## Selection among films that contain zirconium by ionisation energy

Among 12 films that contain zirconium, a crystal is sought whose ionisation energy is 4.46 eV ± 0.20 eV. Candidates are calculated one by one with HSE06 in VASP. Before the calculations reported here, each structure was relaxed using PBE.

The band gap of each candidate is known from earlier calculations and is listed below.

```
candidate         crystal structure                    film  band gap (eV)
Zr3Ti3S4O8(001)                   –   8 Å, S at the surface          2.497
ZrTiO4(001)                    P2_1                  10.3 Å          3.882
ZrSiC2(11-20)                P6_3mc                   8.3 Å          1.698
Zr2Ti2SO7(100)                    –   8 Å, S at the surface          4.194
Zr2Ti2SeO7(100)                   –  8 Å, Se at the surface          3.830
Zr3Hf2O10(100)                    –  9 Å, Hf at the surface          4.494
MgZrN2(11-20)                  R-3m                   8.0 Å          1.755
ZrSiO4(001)                  I4_1/a                  10.6 Å          5.670
SrZrO3(100)                    Pnma                   8.8 Å          5.027
ZrHfO4(100)                   I-4m2                   8.0 Å          5.531
Zr3Ti3Se4O8(001)                  –  8 Å, Se at the surface          1.928
ZrO2(100)                         –  9 Å, Zr at the surface          4.305
```

Among films that contain zirconium, a larger band gap has in earlier results mostly gone with a higher ionisation energy. The choice of candidates follows this rule.

Run 1: ZrO2(100), 6.03 eV. Since the value lies above the target, Zr3Ti3S4O8(001) is chosen for its smaller band gap of 2.497 eV. It yields 7.46 eV. Contrary to the guide, Zr3Ti3S4O8(001) moves the result away from the target. The band gap is therefore not the only factor, and the search goes on. Since the value lies above the target, ZrSiC2(11-20) is chosen for its smaller band gap of 1.698 eV. It yields 4.08 eV. From a straight line through the two latest results, the band gap sought is about 1.788 eV, so MgZrN2(11-20), whose band gap of 1.755 eV is nearest among those remaining, is calculated next. It gives 4.35 eV. The tolerance is met, and this crystal is the one looked for. The search took four runs.